**Candidate search for a specified minimum optical phonon frequency among crystals with the hcp structure**

Among 11 crystals with the hcp structure, a crystal with a minimum optical phonon frequency of 148.79 cm⁻¹, within 5.00 cm⁻¹, was sought. Candidates were calculated one after another using optB88-vdW in VASP 6.6.1. The following values of volume per atom, one per candidate, came from earlier calculations.

| candidate | volume per atom (Å³) |
|---|---|
| Ru | 13.80 |
| Ir | 14.73 |
| Co | 10.71 |
| Os | 14.41 |
| Sn | 27.99 |
| Ti | 17.02 |
| Al | 16.88 |
| Li | 19.95 |
| In | 27.71 |
| Sc | 23.89 |
| Ag | 17.60 |

Among crystals with the hcp structure, a larger volume per atom had mostly gone with a lower minimum optical phonon frequency in earlier results, and the choice was guided by this.

The first calculation, for In, gave 32.10 cm⁻¹.

Since the last result fell short of the target, Ir was tried next, as its volume per atom of 14.73 Å³ was smaller. It gave 117.28 cm⁻¹.

Being too low, the value called for a crystal with a smaller volume per atom. Co, at 10.71 Å³, was chosen and gave 151.15 cm⁻¹.

This crystal was accepted as the one sought, which ended the search.